The maximum zone-centre phonon frequency without LO shift of 15 crystals of space group I4/mmm is calculated one by one with PBEsol in SIESTA until one comes to 588.5 cm⁻¹ within 50.0 cm⁻¹.

Known volume per atom of the candidates, from earlier calculations:

\begin{tabular}{lr}
\hline
candidate & volume per atom (Å³) \\
\hline
Ag3Pt & 16.248 \\
Sr2CdFeO4 & 14.073 \\
Zn4Ni & 15.567 \\
CsZn2Al2 & 23.813 \\
TaAl2Cu & 15.133 \\
Sr2TiO4 & 13.462 \\
ZnCu2P2 & 14.153 \\
Li2MgTa2O7 & 11.531 \\
Al2Ru & 13.780 \\
La2Hg & 29.407 \\
CaC2 & 15.508 \\
TiGa3 & 15.390 \\
Ca2ZnH6 & 9.753 \\
TiTaAl2 & 16.046 \\
Bi2SeO2 & 18.775 \\
\hline
\end{tabular}

Within crystals of space group I4/mmm, earlier data link a larger volume per atom with a lower maximum zone-centre phonon frequency without LO shift in most cases. This guides the choice, and the rule is not applied beyond crystals of space group I4/mmm.

First candidate: ZnCu2P2, giving 526.0 cm⁻¹. The next candidate, Sr2TiO4, has a smaller volume per atom of 13.462 Å³ and gives 562.2 cm⁻¹. The search stops here, since this crystal meets the target. Total: two runs.